**Target mean nearest-neighbour distance for AlGa4As3P2 (R3m) and the biaxial strain in the (0001) plane that yields it**

Search for AlGa4As3P2 (R3m): at what biaxial strain in the (0001) plane is the mean nearest-neighbour distance equal to 2.3820 Å, within 0.0010 Å? Each run is a PBE+D4 calculation in CP2K. Runs are available only at -2.25, -1.5, -0.75 and 0 %.

Starting at 0 % gives 2.3952 Å.

The value is too high, and stretching a crystal usually moves its atoms apart. So -1.5 % comes next. It gives 2.3821 Å. That is close enough to 2.3820 Å. Search done after two runs.